Of 9 films that contain gallium, which reaches an electron affinity of 4.9 eV (tolerance 0.1 eV)? Each candidate is calculated in turn with optB88-vdW in CP2K. Geometries come from an earlier relaxation with PBE. Earlier calculations give the following band gap for the candidates.

| candidate | crystal structure | film | band gap (eV) |
|---|---|---|---|
| AlGaIn2N4(11-20) | P3m1 | 8.4 Å | 0.732 |
| GaAs(110) | zinc blende | 22.4 Å | 0.422 |
| Ga2PN(11-20) | R3m | 3.6 Å | 2.173 |
| AlGaB2N4(11-20) | P3m1 | 4.3 Å | 1.505 |
| Al4GaSbAs4(11-20) | R3m | 8.3 Å | 1.096 |
| AlGa4As5(11-20) | R3m | 4.1 Å | 1.636 |
| K3GaP2(110) | C2/c | 21.8 Å | 0.994 |
| VGaC2(10-10) | P6_3mc | 5.7 Å | 0.591 |
| Al3Ga2SbAs4(11-20) | R3m | 4.1 Å | 1.688 |

Among films that contain gallium, those with a larger band gap have mostly had a smaller electron affinity in earlier results. The choice follows this trend.

1. The first candidate, AlGaB2N4(11-20), gives 3.8 eV.
2. Since the value is below the target, VGaC2(10-10) follows, with its smaller band gap of 0.591 eV. It gives 4.9 eV.

That matches the target within tolerance. The search ends with this crystal.